# Finding the biaxial strain in the (001) plane that gives La2Se2O (P2_1/c) a target mean nearest-neighbour distance

At which biaxial strain in the (001) plane does the mean nearest-neighbour distance of La2Se2O (P2_1/c) reach 2.6163 Å, within 0.0010 Å? This is answered here by calculations with PBEsol in VASP. For reference, the available settings are -1.6, -0.8, 0, +0.8 and +1.6 %, and no others.

The search starts at 0 %, with a result of 2.6294 Å.
The current value is too high. From physics, stretching a crystal usually moves its atoms apart, so the search steps to −1.6 %. This gives 2.6157 Å.
The result meets the target within the tolerance, which ends the search after two runs.